The effective electron mass of 9 crystals that contain phosphorus is calculated one candidate after another with r2SCAN in VASP 6.6.1, until one is within 0.02 mₑ of 0.48 mₑ. For each candidate, the band gap is already known from earlier calculations and is shown in the table.

| candidate | structure | band gap (eV) |
|---|---|---|
| Rb4HgP2 | R-3m | 1.055 |
| Ga4In4As3P5 | Amm2 | 0.994 |
| AlGa2In2As3P2 | Cm | 1.049 |
| In2AsP | Ima2 | 0.505 |
| InPO4 | Cmmm | 1.773 |
| KNiPS4 | P4_2/mnm | 1.193 |
| Ga2InAsP2 | Cm | 1.300 |
| Li6PIO5 | F-43m | 6.197 |
| Ga8As5P3 | Amm2 | 1.401 |

The choice was guided by earlier results for crystals that contain phosphorus, in which a larger band gap mostly comes with a larger effective electron mass.

For the first candidate, Ga4In4As3P5, the result is 0.07 mₑ. Because the result is too low, InPO4 is calculated next, as its band gap of 1.773 eV is larger. It gives 0.27 mₑ. The value is below the target, and Li6PIO5, with a larger band gap of 6.197 eV, is tried next. It gives 0.52 mₑ. Based on the results and the rule used to guide the search, the crystal sought should have a band gap between 1.773 eV and 6.197 eV. None of the remaining candidates falls within these limits, so the search was stopped. The nearest value came from Li6PIO5 (0.52 mₑ).